The question is which of 10 crystals that contain platinum has a density of 8.88 g/cm³, within 0.40 g/cm³. The density is calculated for one candidate at a time with rev-vdW-DF2 in CP2K 2026.2. For all candidates the mean atomic mass is known in advance, as shown in the following table.

| candidate | structure | mean atomic mass (u) |
|---|---|---|
| NiPtO4 | C2/m | 53 |
| CdPt3 | Cu3Au type | 174 |
| PdPtSi2 | Pmc2_1 | 89 |
| PtSiSnC | P3m1 | 88 |
| ScPtSb | half-Heusler | 121 |
| ZrPtSe2S2 | P-3m1 | 85 |
| PtReS4 | C2/m | 85 |
| Rb2PtCl6 | Fm-3m | 64 |
| K2PtF6 | P-3m1 | 43 |
| PdPt5SiGe2 | Amm2 | 139 |

The choice of candidates is guided by earlier results for crystals that contain platinum, in which a higher mean atomic mass has mostly gone together with a higher density.

ZrPtSe2S2 was calculated first and gives a density of 6.46 g/cm³.

That is too low, so the next candidate should have a mean atomic mass that is higher: ScPtSb, with 121 u. It gives 9.21 g/cm³.

That matches the target of 8.88 g/cm³, and the search ends after two runs.